Adjusting biaxial strain in the (001) plane to reach a set volume per atom in Ni3PtSiGe3 (Pm)

For Ni3PtSiGe3 (Pm), the biaxial strain in the (001) plane was sought at which the volume per atom equalled 14.20 Å³ to within 0.02 Å³. The runs used PET-OMat-S in UPET 0.3.1. The workflow allowed runs at -1.6, -0.8, 0, +0.8 and +1.6 % and at no other settings.

Starting at 0 %, the calculated value was 14.13 Å³.

Because stretching a crystal usually gives it more volume, a result that was too low indicated which side to search next. The workflow ran +0.8 % and obtained 14.20 Å³. With the result within the tolerance around the target of 14.20 Å³, the search was complete after two runs.